We want the pressure at which Sr3CrN3 (P6_3/m) has a mean nearest-neighbour distance of 2.128 Å, to within 0.002 Å. The runs below use vdW-DF-cx in SIESTA. Only the settings 0, 2.5, 5 and 10 GPa can be used here, so any value in between has to be judged from these runs.

Run 1 is at 5 GPa and yields 2.102 Å. The current value is too low, and pressure usually brings the atoms closer together. This points to 2.5 GPa as the next setting. The run gives 2.115 Å.

Drawing a straight line through the last two results, the target falls at about 0.0 GPa. The nearest setting we can use is 0 GPa. It gives 2.129 Å. This falls inside the tolerance, so no further runs are needed. In total the search took three runs.

The following table gives each run in turn, in the same order as they were made.

| pressure (GPa) | mean nearest-neighbour distance (Å) |
|---|---|
| 5 | 2.102 |
| 2.5 | 2.115 |
| 0 | 2.129 |